Band gap across crystals that contain tin

Target: a band gap of 1.277 eV, within 0.100 eV. The candidates are 10 crystals that contain tin. We run LDA calculations in SIESTA, one crystal after another. Structure relaxation was done separately, with PBE.

The table below gives the known mean atomic mass of each candidate.

| candidate | structure | mean atomic mass (u) |
|---|---|---|
| Si3SnO8 | P2/m | 28 |
| SnC | zinc blende | 65 |
| Cu4SiSnO8 | P2/m | 38 |
| Si2SnO6 | C2 | 30 |
| SrSnS3 | Pnma | 61 |
| LiSn | P2/m | 63 |
| Mg3ZrSn2O9 | P-3m1 | 36 |
| ZnSnO3 | R-3 | 46 |
| Sn7C | P-43m | 105 |
| SrSnSe3 | Pnma | 89 |

Among crystals that contain tin, a higher mean atomic mass mostly goes with a smaller band gap. This comes from earlier results. It helps us pick the next candidate.

1. Candidate 1 is Si3SnO8. It gives 2.486 eV.
2. Above target. The next choice is SrSnS3, with a higher mean atomic mass of 61 u. Its result is 0.714 eV.
3. A straight line through the last two points hits the target near a mean atomic mass of 51 u. The best remaining match is ZnSnO3, at 46 u. Its result is 1.229 eV.

This is the crystal the search was after. It took three runs to find it.